Using LAK in VASP, we search 10 crystals of four elements for one with a band gap of 3.29 eV, allowing a deviation of 0.20 eV. Candidates are calculated one at a time. The crystal structures were relaxed beforehand with PBE, a different method from the one used for these calculations.

For every candidate, the mean atomic mass is already known. It is given in the following table.

| candidate | structure | mean atomic mass (u) |
|---|---|---|
| Sr4ZrHfO8 | P2/m | 53.4 |
| La2Ti3ZnO10 | I-4m2 | 40.4 |
| Mn4RhIr3Si4 | Pm | 84.3 |
| Cs2ZnPbBr6 | I4/m | 101.8 |
| TiTaSiGe | Pmmm | 82.4 |
| Mg4SiSnO8 | F-43m | 26.6 |
| MgIn2SbP | P6_3mc | 81.3 |
| Sr2TaBiO6 | I4/m | 66.1 |
| ScAlGa2O6 | R3 | 30.7 |
| ZrHfTi2Si8 | Cm | 49.2 |

The choice of candidate is guided by earlier results for crystals of four elements, in which a higher mean atomic mass mostly came with a smaller band gap.

A first calculation for Mg4SiSnO8 gives 3.95 eV.

Since the result is above the target, we look for a higher mean atomic mass. ScAlGa2O6, at 30.7 u, gives 4.81 eV.

For ScAlGa2O6, the value moved away from the target, contrary to the rule of thumb. This shows that the mean atomic mass does not decide everything, and we continue. Since the result is above the target, we look for a higher mean atomic mass. Sr4ZrHfO8, at 53.4 u, gives 4.02 eV.

Drawing a straight line through the previous two points, the target should be near a mean atomic mass of 74.4 u. The nearest remaining candidate is MgIn2SbP, at 81.3 u, which gives 0.00 eV.

The linear estimate from the last two results is a mean atomic mass of about 58.5 u. The closest remaining candidate is Sr2TaBiO6, with 66.1 u, and it yields 3.29 eV.

With a result this close to 3.29 eV, this crystal is the answer, found after five runs.